Picking a crystal by effective hole mass among crystals of space group C2/c

Using the unnamed code with r2SCAN, candidates from 12 crystals of space group C2/c are calculated one by one until the effective hole mass matches 0.95 mₑ within 0.08 mₑ. Before starting, look at the minimum direct gap of the candidates, which earlier calculations provide:

| candidate | minimum direct gap (eV) |
|---|---|
| Sr3Si2Sb4 | 0.79 |
| Nb2S5 | 0.66 |
| KSbS2 | 1.90 |
| ScAlO3 | 4.52 |
| AuSbTe | 0.62 |
| Nb2O5 | 3.19 |
| Sr3Si2P4 | 1.44 |
| Sr3Si2As4 | 1.25 |
| CaZnSi2O6 | 5.07 |
| Mg3Al2N4 | 3.47 |
| AgBiO2 | 1.84 |
| Ca2In2O5 | 1.67 |

In earlier results for crystals of space group C2/c, crystals with a larger minimum direct gap mostly show a larger effective hole mass. That is the rule used here to select candidates.

We start with AgBiO2. Its effective hole mass comes out as 0.44 mₑ.

Too low. A larger minimum direct gap is needed, so Nb2O5 (3.19 eV) is next, giving 3.81 mₑ.

From a linear estimate based on the last two results, the target lies near a minimum direct gap of 2.04 eV. We take KSbS2 (1.90 eV) and get 0.89 mₑ.

That is within the tolerance, so this crystal is the answer, found after three runs.